Screening crystals of space group P4/mmm by maximum atomic spin moment

Using revPBE in GPAW, we calculate the maximum atomic spin moment of 12 crystals of space group P4/mmm one after the other until one of them comes within 0.06 μB of 2.35 μB. Before these calculations, the structures were relaxed with a different method, PBE. We start from results that are already available. Earlier calculations give the following values of density of states near the Fermi level for the candidates.

| candidate | DOS within 0.2 eV of the Fermi level (states/eV per atom) |
|---|---|
| Ba2TaFeO6 | 0.229 |
| InFe2Co | 0.814 |
| Ba2TaRuO6 | 0.290 |
| Mn6GeSn | 1.054 |
| GaFe2Co | 0.718 |
| AlFe2Co | 0.810 |
| MnFeNi2 | 0.757 |
| Mn6GaInC2 | 0.742 |
| AlFeNi2 | 0.800 |
| Mn6GePb | 0.945 |
| Ba2TaMnO6 | 0.074 |
| Fe2CoSi | 0.807 |

In crystals of space group P4/mmm, as earlier results show, the maximum atomic spin moment mostly decreases as the density of states near the Fermi level becomes higher. This served as our guide in the search.

The first candidate is Ba2TaMnO6, and its maximum atomic spin moment comes out as 3.62 μB.

The result is above the target. We therefore pick GaFe2Co, whose density of states near the Fermi level is higher at 0.718 states/eV per atom, and obtain 2.46 μB.

A straight-line estimate through the latest two results gives a density of states near the Fermi level of about 0.779 states/eV per atom. Of the candidates not yet calculated, AlFeNi2 lies nearest, at 0.800 states/eV per atom, and yields 2.76 μB.

AlFeNi2 did not behave as the rule of thumb predicts, so the density of states near the Fermi level is not all that counts. The search continues from here. Since the value is too high, the next choice is Mn6GePb, with a higher density of states near the Fermi level of 0.945 states/eV per atom. Its result is 2.37 μB.

This crystal therefore meets the requirement, which completes the search after four runs.